# Searching crystals that contain aluminium for a target band gap

Target: a band gap of 3.12 eV, within 0.10 eV. Candidates: 10 crystals that contain aluminium. I calculate them one by one with AM05, in SIESTA. The structures were relaxed beforehand with PBEsol.

The mean atomic mass of each candidate is already known:

```
candidate   structure  mean atomic mass (u)
GaAl3N4          C2/m                    26
CaAlCd          P-62m                    60
AlGaSe3          R-3c                    67
Al2In2Bi3P       Pmm2                   118
ScAl3N4         P-43m                    23
Zr3Hf2AlN6         C2                    62
YAlSe3           R-3c                    71
CaHfAl2O6         R32                    37
NbAl12           Im-3                    32
ScAl2GaN4          Cm                    28
```

I rely on a trend seen in earlier results for crystals that contain aluminium: a higher mean atomic mass usually means a smaller band gap. First candidate: AlGaSe3. Result: 0.00 eV. Below target. The next choice is GaAl3N4, with a lower mean atomic mass of 26 u, giving 2.91 eV. A linear estimate gives a mean atomic mass of about 23 u. Among the remaining candidates, ScAl3N4 is closest with 23 u. It gives 3.14 eV. So this is the one, and I stop here.